**Searching crystals that contain cadmium for a given volume per atom**

Among 11 crystals that contain cadmium, I looked for one with a volume per atom of 10.2 Å³ to within 0.4 Å³, running PBEsol in VASP 6.6.1 on one candidate after the other.

The mean atomic mass is already known for every candidate and is listed below.

| candidate | mean atomic mass (u) |
|---|---|
| CdNi3O4 (Pm-3m) | 44.1 |
| ZnCd2HgS4 (Cm) | 77.4 |
| SrCdAsBr (Pmm2) | 88.7 |
| ZnCdHgSe3 (C222_1) | 102.5 |
| MgCd2HgTe2S2 (Cm) | 96.1 |
| Zn6CdTe4Se3 (R3m) | 89.4 |
| Cd6Te5Se (Cm) | 116.0 |
| CdPb3Te2S2 (R-3m) | 131.7 |
| CaCdSn2 (Amm2) | 97.5 |
| ZnCdSiTe4 (Ama2) | 102.3 |
| Cd3HgTe4 (R3m) | 131.0 |

In earlier results for crystals that contain cadmium, the mean atomic mass and the volume per atom mostly rise together. A higher mean atomic mass therefore points to a larger volume per atom, and that guides the choice.

1. First up is Cd3HgTe4. Its volume per atom comes out at 34.3 Å³.
2. That is too high, so the next pick has a lower mean atomic mass: CdNi3O4, with 44.1 u. It gives 10.2 Å³.

That result is within the tolerance of the target, so this is the crystal the search was after.